At which strain along [0001] under uniaxial stress does the volume per atom of SiGe5Sn2 (P3m1) reach 25.671 Å³, within 0.020 Å³? This section answers the question with PBEsol calculations in VASP 6.6.1. Calculations are available only at 0, +0.75, +1.5 and +2.25 %.

Beginning at 0 %, the calculation returns 25.277 Å³. It is known that stretching a crystal usually gives it more volume. Given a result that is too low, the search continued with +1.5 %, which gave 25.535 Å³.

From a linear estimate through the last two points, the target lies at about +2.29 %. The next run therefore uses +2.25 % and gives 25.669 Å³. This meets the target 25.671 Å³ within the tolerance, and no further run is needed.